Calculations with SevenNet at the SevenNet-0 level are employed to determine the share of Zr replaced by Hf at which the density of ZrC (rock salt) equals 7.80 g/cm³ within 0.30 g/cm³. In practice this question can only be addressed at 0, 25, 50, 75 and 100 %, since these are the only settings at which runs are possible.

The opening run is made at 75 % and returns 11.01 g/cm³.

Being too high, the value calls for a second run to find the direction, and at 25 % this yields 7.97 g/cm³.

This value is within the tolerance of the target, so no further runs were needed, and the search was complete after two runs.